## Adjusting the pressure to set the lattice parameter a of Al2SbP (P4/mmm)

The task here is to find the pressure at which the lattice parameter a of Al2SbP (P4/mmm) comes to 3.83 Å, within 0.01 Å. We answer it by calculation with PBEsol in GPAW. For this question the available settings are 0, 1.5, 3 and 6 GPa, and the answer must be drawn from among them.

Starting at 1.5 GPa, we find 3.81 Å.

It helps here to recall that pressure usually shortens the lattice parameters. The value obtained so far is too low, so the next run uses 0 GPa, on the side this indicates, and yields 3.83 Å. With this result inside the tolerance, the search is complete. It took two runs.